Suppose we need the volume per atom of Ru (hcp) to be 13.13 Å³, to within 0.01 Å³. At which pressure does that happen? Calculations with LDA in the unnamed plane-wave code can tell us. Keep in mind that runs can only be done at the following settings: -2, -1, 0, 0.9, 4.5, 9, 15 and 22.5 GPa.

The first calculation, at 0 GPa, gives 13.09 Å³. So far the value is too low. Since pressure lowers the volume per atom, the next setting should lie on the side this points to, so we try -1 GPa. It gives 13.12 Å³. Here the result matches the target of 13.13 Å³ within the tolerance, and the search ends.